Calculations with PET-OMAD-S in UPET are used to find the biaxial strain in the (001) plane at which the mean nearest-neighbour distance of PbF2 (fluorite) comes to 2.558 Å, to within 0.002 Å. Calculations are available only at -2.4, -1.2, 0, +1.2 and +2.4 %.

Starting at 0 %, the calculation gives 2.554 Å. Because stretching a crystal usually moves its atoms apart, a value that is too low points to +2.4 % as the next setting. This run gives 2.575 Å. The target is now bracketed by the runs at 0 % and +2.4 %. A run at +1.2 %, between these two settings, gives 2.564 Å. Between the neighbouring settings 0 % and +1.2 % the result passes through 2.558 Å, but neither setting gives a value within the tolerance. The closest result, 2.554 Å, belongs to 0 %. A linear estimate places the target at about +0.5 %.

The runs described above are listed below in the order in which they were carried out.

| strain (%) | mean nearest-neighbour distance (Å) |
|---|---|
| 0 | 2.554 |
| 2.4 | 2.575 |
| 1.2 | 2.564 |